LaPbB12 (P4/mmm), strain normal to the plane. Want −0.55 %, within 0.05 %. Will scan biaxial strain in the (001) plane. PET-MAD-S 1.6 calculations in UPET. The available settings are -2, -1, +1 and +2 %. Nothing in between can be run.

First calculation at +1 % gives −0.27 %. The result is too high. From physics, a crystal that is stretched in a plane usually gets thinner across it. So the search goes to +2 %. It gives −0.52 %. Close enough to −0.55 %. Search done after two runs.